The aim here is to find the strain along [11-20] under uniaxial stress at which Cd5Te4S (R3m) attains a volume per atom of 32.133 Å³, to within 0.020 Å³. The volume per atom is computed with PBEsol in VASP. Calculations are available only at the following settings: -1.6, -0.8, 0, +0.8 and +1.6 %.

At 0 %, the initial run returns 32.216 Å³.

The current value is too high, and the physics offers a clear guide here: stretching a crystal usually gives it more volume. Following this, the search turns to -0.8 %, where the value is 32.132 Å³. That result is close enough to the target, so no further runs are needed. In total the search took two runs.